Which of 11 crystals that contain arsenic has a mean nearest-neighbour distance of 2.51 Å, within 0.02 Å? We calculated the mean nearest-neighbour distance for one candidate at a time with PET-OMAD-S in UPET 0.3.1.

For all candidates the mean atomic mass is already available:

```
candidate           mean atomic mass (u)
Al2AsP (Pmn2_1)                     40.0
BaAgAs (P-6m2)                     106.7
Cd2Sn2AsP3 (Fmm2)                   78.8
Pd2BiAs (P-6m2)                    124.2
AlBAs2 (P-4m2)                      46.9
Sr4Hf4Pb4BiAs (P1)                 155.5
Ga3BAs4 (R3m)                       65.0
Ga2InAsP2 (P4mm)                    65.2
AlIn2As2P (I-4m2)                   72.9
LiAsSe2 (P4/mmm)                    60.0
CaFe2As2 (I4/mmm)                   60.3
```

Going by earlier results for crystals that contain arsenic, candidates with a higher mean atomic mass should mostly have a larger mean nearest-neighbour distance, so the choice is made on that basis.

Starting with Cd2Sn2AsP3, we obtain 2.54 Å. The result is above the target, so we moved to AlIn2As2P, whose mean atomic mass is lower at 72.9 u. It gives 2.51 Å. That identifies the crystal sought, and no further candidates are needed.